Which of these 9 crystals of space group P4mm has a density of 5.0 g/cm³, within 0.2 g/cm³? We calculate the density for one candidate at a time, using PET-MAD-S 1.6 in UPET.

We already have the mean atomic mass for all candidates, as listed here:

| candidate | mean atomic mass (u) |
|---|---|
| In3Au3Bi2N2 | 138.13 |
| BaHfSb2S2 | 103.91 |
| ZnIrRuSn | 119.34 |
| Li2Ag2TeSe | 72.70 |
| Sc2AlInN4 | 35.97 |
| SrHfSb2S2 | 95.62 |
| CaHfSb2S2 | 87.70 |
| Sc3Al2InN6 | 32.31 |
| Zn4PtTe4Se | 104.60 |

For crystals of space group P4mm, a higher mean atomic mass mostly goes with a higher density, as earlier results show. That helps us decide which candidate to try.

Our first candidate, Sc2AlInN4, gives 5.4 g/cm³.

The value is above the target. We move to a lower mean atomic mass and pick Sc3Al2InN6, with 32.31 u, which gives 5.0 g/cm³.

So this is the crystal we were looking for, and the search stops here after two runs.